## Which biaxial strain in the (001) plane gives KRuO4 (I4_1/a) the wanted density

At what biaxial strain in the (001) plane does the density of KRuO4 (I4_1/a) reach 3.100 g/cm³, within 0.007 g/cm³? Calculations with PBE in Quantum ESPRESSO 7.5 answer the question. Runs were possible at a fixed set of values, namely 0, +1.5, +3 and +4.5 %.

The search begins at +3 %, which gives 3.048 g/cm³.

The value stands too low at this point. Because stretching a crystal usually lowers its density, the right move is clear. The search goes to +1.5 %. There it finds 3.096 g/cm³.

That counts as a match for 3.100 g/cm³. The search stops after two runs.